# Search for a target transverse speed of sound among crystals of three elements

The search covers 10 crystals of three elements, with the goal of a transverse speed of sound of 4.193 km/s to within 0.100 km/s. Candidates are calculated one by one with revPBE as implemented in SIESTA.

For each candidate, the volume per atom has already been calculated. These values are given in the table that follows.

| candidate | structure | volume per atom (Å³) |
|---|---|---|
| TiMoN2 | P-3m1 | 10.039 |
| TiNbC2 | P4/mmm | 10.916 |
| TiWC2 | P4/mmm | 10.388 |
| Al3SbAs2 | Imm2 | 26.322 |
| ReWO6 | P4/mmm | 13.850 |
| SnSiO4 | F-43m | 23.661 |
| YAlN2 | P3m1 | 14.690 |
| Zr4HfN5 | I4/m | 12.251 |
| SnCO4 | I-4 | 13.441 |
| Co2NiS4 | C2/m | 14.668 |

In earlier results for crystals of three elements, those with a larger volume per atom mostly had a lower transverse speed of sound. The search relies on this trend when choosing candidates.

Starting with TiWC2, the search obtains a transverse speed of sound of 4.588 km/s.

Because the last result is too high, the search moves to a crystal with a larger volume per atom, namely SnCO4 (13.441 Å³). The result is 2.202 km/s.

A straight line through the last two results places the target at a volume per atom of about 10.893 Å³. Of the remaining candidates, TiNbC2 comes nearest, with 10.916 Å³, and it gives 5.714 km/s.

Drawing a straight line through the two most recent results points to a volume per atom near 12.010 Å³. Among the crystals left, Zr4HfN5, at 12.251 Å³, is nearest, and its result is 4.156 km/s.

This is close enough to the target of 4.193 km/s, and the search among the crystals ends here.